At what biaxial strain in the (001) plane does LaPd2As2 (I4/mmm) reach a density of 8.81 g/cm³, within 0.02 g/cm³? To find out, I run calculations with PET-OMAD-S in UPET 0.3.1. For reference, the settings that can be run are -2, -1, 0, +1 and +2 %. Values in between cannot be computed directly.

The run at 0 % comes out at 8.73 g/cm³. The value so far is too low. Since stretching a crystal usually lowers its density, the next run moves to -2 %, which gives 8.87 g/cm³. A linear estimate from the last two points puts the target near -1.1 %. I run at -1 %, the closest setting, and get 8.80 g/cm³. The result is within the tolerance, so no further runs are needed. The search took three runs in total.